We ask at which biaxial strain in the (11-20) plane the mean nearest-neighbour distance of TaNbN2 (P-6m2) reaches 2.236 Å within 0.001 Å, and answer this with PBE calculations in SIESTA. We compute this quantity only at 0, +1, +2 and +3 %.

The search begins at 0 %, which yields 2.215 Å. The value so far is too low. Since stretching a crystal usually moves its atoms apart, the next run uses +1 %, which gives 2.222 Å. The straight line through the two most recent points crosses the target at roughly +3.0 %. Running at +3 %, as close as the settings allow, gives 2.236 Å. This run satisfies the tolerance and completes the search.

The table below lists all runs described above in the order in which we performed them.

| strain (%) | mean nearest-neighbour distance (Å) |
|---|---|
| 0 | 2.215 |
| 1 | 2.222 |
| 3 | 2.236 |